Target for this search: a Young's modulus of 175.3 GPa, within 8.0 GPa, among 11 crystals that contain silicon. Candidates are calculated in turn with PET-OMAD-S in UPET 0.3.1.

Earlier calculations already provide formation energy for all candidates, summarised in this table.

```
candidate,structure,formation energy (eV/atom)
Ti4PdPt3Si2Sn2,Cmm2,-0.834
Zr2HfTiSi3Ge,Pm,-0.897
Si3Ge6SnPb2,Cm,0.159
LaIn3Si2,P6/mmm,0.022
Si5Sn3,P-43m,0.132
Si4Ge4SnC,R3m,0.274
Ta2W2Si3Ge,Pmm2,-0.192
NbV2Si6,C222,-0.595
HfSi3Ge2N8,Pm,-0.855
TaSi2,I4/mmm,-0.490
Zn4SiPb3As8,C2,-0.001
```

Guiding the choice is a rule from earlier results for crystals that contain silicon: as formation energy rises, Young's modulus mostly falls.

Starting with Ti4PdPt3Si2Sn2, the calculation gives 163.4 GPa. Too low. Next is Zr2HfTiSi3Ge, whose formation energy of -0.897 eV/atom is lower, with a result of 212.5 GPa. Too high. Next is HfSi3Ge2N8, whose formation energy of -0.855 eV/atom is higher, with a result of 177.2 GPa. Being within the tolerance, this crystal concludes the search.